I ask at which pressure the minimum direct gap of Mg2SeS (P3m1) reaches 4.34 eV, within 0.02 eV, and answer this with mBJ calculations in VASP 6.6.1. The geometries come from an earlier relaxation with PBE, not from the method used for the properties. I could only run calculations at 0, 2, 4 and 6 GPa, so the answer is restricted to these settings.

My first run, at 0 GPa, gives 4.19 eV.

I began at an extreme of the setting range and obtained a value below the target. That left settings on one side only, and I continued with 2 GPa, which yielded 4.35 eV.

The result agrees with 4.34 eV within the tolerance, which concluded the search. In total I made two runs.